Search among crystals that contain titanium for a given band gap

Which of 10 crystals that contain titanium has a band gap of 2.1 eV, within 0.1 eV? Candidates are calculated one at a time with PBEsol+U in Quantum ESPRESSO 7.5.

The mean atomic mass of each candidate is already known:

| candidate | structure | mean atomic mass (u) |
|---|---|---|
| CaTiO3 | R3m | 27 |
| TiZnF6 | R-3 | 28 |
| HfTiO4 | I4_1/a | 48 |
| Ba2TiMnO6 | Fm-3m | 47 |
| PbTiO3 | Amm2 | 61 |
| BaTiTe3 | P3m1 | 114 |
| HfTiO4 | I-4m2 | 48 |
| Ba2TiSnO6 | Fm-3m | 54 |
| PbTiO3 | R3m | 61 |
| TiSiO4 | F-43m | 23 |

For crystals that contain titanium, the band gap is mostly smaller where the mean atomic mass is higher, according to earlier results. The next candidate is chosen on this basis. First, HfTiO4 (I-4m2) is calculated. Its band gap is 2.6 eV. Next, with a higher mean atomic mass: Ba2TiSnO6 (54 u), giving 2.9 eV. Against the rule of thumb, Ba2TiSnO6 moved the result away from the target. Mean atomic mass alone does not decide, and the search goes on. Since the value is too high, the next candidate is PbTiO3 (Amm2), whose mean atomic mass is higher (61 u). Result: 2.1 eV. This crystal is the one sought, and the search ends.